This part of the data set asks which of 12 crystals of space group P31m that contain selenium has a lattice parameter a of 7.5371 Å, within 0.0400 Å. The lattice parameter a is calculated for one candidate at a time with PBEsol in VASP.

Each candidate's mean atomic mass was available from the start and is listed below.

| candidate | mean atomic mass (u) |
|---|---|
| Mg6TeSe5 | 55.69 |
| CdHg5Se6 | 132.43 |
| Cd3Hg3Te2SeS3 | 114.11 |
| Zn6Te3SeS2 | 76.51 |
| Cr3Ag2TeSe5S | 77.19 |
| Cd5HgSe6 | 103.04 |
| Cd12TeSe2S9 | 80.13 |
| Cd6Te3SeS2 | 100.03 |
| Hg6Te3SeS2 | 144.12 |
| Zn3SeS2 | 56.54 |
| Mg3Hg3Se5S | 91.80 |
| Zn3CdHg2Te3Se3 | 110.79 |

For crystals of space group P31m that contain selenium, the mean atomic mass and the lattice parameter a have mostly risen together in earlier results. Those with a higher mean atomic mass tend to have a larger lattice parameter a, and this guides the choice. For the first candidate, Cd3Hg3Te2SeS3, the calculation gives 7.4927 Å. The last result is too low, so a crystal with a higher mean atomic mass is next: CdHg5Se6, whose mean atomic mass is 132.43 u. It gives 7.5145 Å. It matches the target of 7.5371 Å, so the search ends here.